At which biaxial strain in the (001) plane does the band gap of Ba2ZrTiO6 (P4/mmm) reach 2.266 eV, within 0.005 eV? I ran PBE calculations in Quantum ESPRESSO 7.5 to find out. The runs are limited to the following settings: -2, -1, 0, +1 and +2 %.

First run at +1 %: 2.179 eV.

Below target. To see which way to go, the next run is at +2 %, with 2.114 eV.

The last two runs, joined by a straight line, hit the target at roughly -0.3 %. 0 % is the nearest setting I can use, and it gives 2.225 eV.

A linear estimate gives about -0.7 %. The closest available setting is -1 %, with 2.253 eV.

Still short of the target in the right direction, so I continued to -2 % and got 2.266 eV.

Close enough to the target of 2.266 eV. Done after five runs.